Locating a chosen Debye temperature among crystals of space group Imm2 that contain carbon

We screen 13 crystals of space group Imm2 that contain carbon for a Debye temperature of 457.89 K, with a tolerance of 10.00 K. Each calculation uses PBEsol in the unnamed code and treats a single candidate.

Known values of the volume per atom, from earlier calculations, are listed for each candidate in the table.

```
candidate   volume per atom (Å³)
NaLi2C3                   14.280
TiTaNbC3                  10.640
ZrV2CN2                    9.845
HfTaNbC3                  11.341
ZrHf2CN2                  11.838
Ge3Sn2C                   21.897
Ge2SnC3                   13.135
TiTaSiC3                   9.827
HfTa2Nb2C5                11.197
TiTaWC3                   10.322
HfTaMoC3                  11.031
TiTaVC3                    9.905
HfTaWC3                   11.023
```

Earlier results for crystals of space group Imm2 that contain carbon show that a larger volume per atom mostly goes with a lower Debye temperature. This trend guides the choice of candidates. Our first candidate, ZrHf2CN2, yields 577.87 K. Since the value is above the target, we try NaLi2C3, with a larger volume per atom of 14.280 Å³. This gives 451.12 K. With this result inside the tolerance, the search identifies this crystal and stops.